Among 12 crystals of space group Cc that contain sulfur, we search for one with a minimum direct gap of 1.5 eV within 0.1 eV, calculating each candidate separately with HSE06 in VASP. Before these calculations, the structures were relaxed with a different method, PBEsol.

The mean atomic mass is already known for each candidate and is listed in the table below.

```
candidate,mean atomic mass (u)
Cd4SiS6,60.9
In2S3,65.2
Al2S3,30.0
Ga2S3,47.1
Ag2GeS3,64.1
BiSbS3,85.4
Cu2SnS3,57.0
Cd4SnS6,69.2
AlAgSeS,61.5
Li2GeS3,30.4
InCuSeS,72.3
Cd4GeS6,65.0
```

Among crystals of space group Cc that contain sulfur, a higher mean atomic mass has mostly come with a smaller minimum direct gap in earlier results. The search used this to decide which candidate to try. Starting with Cd4SnS6, the calculated minimum direct gap is 2.2 eV. Too high, so a crystal with a higher mean atomic mass is tried: BiSbS3, at 85.4 u, which gives 1.6 eV. This is within the tolerance, and the search ended after two runs with this crystal.